The task is to identify, among 11 crystals that contain germanium, one with a mean nearest-neighbour distance of 2.398 Å within 0.040 Å. Calculations with PBE in VASP are carried out for one candidate at a time.

Each candidate's mean atomic mass, known beforehand, is given in the following table.

| candidate | mean atomic mass (u) |
|---|---|
| VW2Si5Ge (Cm) | 70.2 |
| MgGeP2 (P3m1) | 39.7 |
| CaMn2Ge2 (I4/mmm) | 59.0 |
| GeSnTe2 (R3m) | 111.6 |
| ScGe2Bi3Te4Se4 (Pmm2) | 117.4 |
| HfGePb2N4 (Cm) | 90.2 |
| NiRuGe4 (R-3m) | 75.0 |
| MnCuGe2O6 (R3) | 36.0 |
| HfGeSn2O8 (Cmm2) | 51.4 |
| RbGeBr3 (cubic perovskite) | 79.6 |
| Co3PtSi3Ge (R3) | 66.1 |

Among crystals that contain germanium, earlier results indicate that a higher mean atomic mass mostly goes with a larger mean nearest-neighbour distance. The selection of candidates is guided accordingly.

1. The first candidate is RbGeBr3, whose mean nearest-neighbour distance comes out as 3.015 Å.
2. Because the result is too high, a candidate with a lower mean atomic mass followed, namely MnCuGe2O6 with 36.0 u. The calculated value is 1.929 Å.
3. A linear estimate from the last two results suggests a mean atomic mass of roughly 54.8 u. The closest remaining candidate is HfGeSn2O8, with 51.4 u, whose calculation yielded 2.000 Å.
4. Since the value falls short of the target, the next candidate was chosen with a higher mean atomic mass. This is VW2Si5Ge, at 70.2 u, and the result was 2.595 Å.
5. From a linear estimate through the last two points, a mean atomic mass of about 64.0 u is expected to meet the target. Co3PtSi3Ge, with 66.1 u, lies closest, and it gave 2.382 Å.

The result matches the target of 2.398 Å, so this is the crystal that was looked for.